## Sifting through crystals of space group C2/c for a given band gap

Among 10 crystals of space group C2/c, the aim is one with a band gap of 2.603 eV, give or take 0.200 eV. The band gap is calculated with PBE in CP2K for one candidate after another.

Previous calculations supply the mean nearest-neighbour distance for all of the candidates, collected here.

| candidate | mean nearest-neighbour distance (Å) |
|---|---|
| LiTaGeO5 | 1.8449 |
| AuSbS2 | 2.3989 |
| Ta2NbC3 | 2.2222 |
| K2HfF6 | 2.2200 |
| Ti3CN2 | 2.1242 |
| K2SiO3 | 1.9906 |
| Cs4SnO4 | 2.4272 |
| YTaO4 | 1.9607 |
| BaNaCuO2 | 2.0941 |
| K2GeO3 | 2.0694 |

For crystals of space group C2/c, earlier calculations suggest that the band gap is mostly smaller when the mean nearest-neighbour distance is larger. The choice of candidates follows that trend.

Starting with YTaO4, the calculation gives 4.147 eV. Since the value is above the target, BaNaCuO2 follows, its mean nearest-neighbour distance of 2.0941 Å being larger. It returns 1.759 eV. By a linear estimate from the last two results, the target lies near a mean nearest-neighbour distance of 2.0470 Å. The closest remaining candidate is K2GeO3, at 2.0694 Å, which yields 2.543 eV. This is the crystal the search was looking for, found after three runs.